We want to find the pressure at which ZrSi3Ge2C2 (R3m) has a lattice parameter a of 3.092 Å, within 0.005 Å. To find it, we use calculations with PET-OMAD-S, carried out in UPET. Calculations are available only at the following settings: 0, 2.5, 5 and 10 GPa.

The search begins at 0 GPa, where the result is 3.134 Å. The value so far is too high. Since pressure usually shortens the lattice parameters, the next setting should lie on the side this indicates, so we try 2.5 GPa. It gives 3.102 Å. We are closer now, though not yet there, so we go on in the same direction to 5 GPa. This gives 3.077 Å. The target of 3.092 Å lies between the results for 2.5 GPa and 5 GPa, which are neighbouring settings, but neither result is within the tolerance. The closer of the two is 2.5 GPa, at 3.102 Å. A straight line between the two results reaches the target at about 3.5 GPa.